The hunt through point defects in crystals that contain nitrogen for a given substitution energy

Which of 14 point defects in crystals that contain nitrogen has a substitution energy of -1.2 eV, within 0.2 eV? To find out, the substitution energy is calculated with PET-OMAD-S in UPET 0.3.1, one candidate at a time.

Earlier calculations supply one number per candidate, the change in volume per atom:

| candidate | crystal structure | defect | change in volume (%) |
|---|---|---|---|
| Zr2Hf2CN3 | R3m | Sc-doped, cell of 32 atoms | -0.270 |
| Ti4MoN5 | C2/m | C-doped, cell of 30 atoms | 0.370 |
| Al2In4PN5 | Cm | Ga-doped, cell of 24 atoms | 0.541 |
| Cu3N | ReO3 type | P-doped, cell of 32 atoms | 0.172 |
| WMoN2 | P6_3/mmc | C-doped, cell of 32 atoms | 0.190 |
| MoN | P6_3mc | V-doped, cell of 32 atoms | -0.764 |
| Sc3InN4 | R-3m | Pb-doped, cell of 32 atoms | 1.064 |
| Hf5N4 | R-3m | Zr-doped, cell of 36 atoms | 0.187 |
| Sc4Al2GaInN8 | P2/m | Zn-doped, cell of 32 atoms | 1.853 |
| ScAlN2 | C2/m | Pb-doped, cell of 24 atoms | 5.957 |
| In8As5N3 | I-4m2 | Ge-doped, cell of 32 atoms | -0.091 |
| Al2PN | R3m | S-doped, cell of 28 atoms | -0.115 |
| AlGa5N6 | P3m1 | P-doped, cell of 48 atoms | 2.746 |
| Ti2NbCN2 | P3m1 | B-doped, cell of 24 atoms | 0.834 |

Earlier results for point defects in crystals that contain nitrogen show that those with a larger change in volume per atom mostly have a higher substitution energy. This guides the choice of the next candidate.

Calculated first, Sc-doped Zr2Hf2CN3 yields a substitution energy of 0.0 eV. The result lies above the target. We move to a crystal with a smaller change in volume per atom, V-doped MoN (-0.764 %), and get -1.3 eV. This time the value, -1.3 eV for V-doped MoN, lies within tolerance, so the search stops after two runs.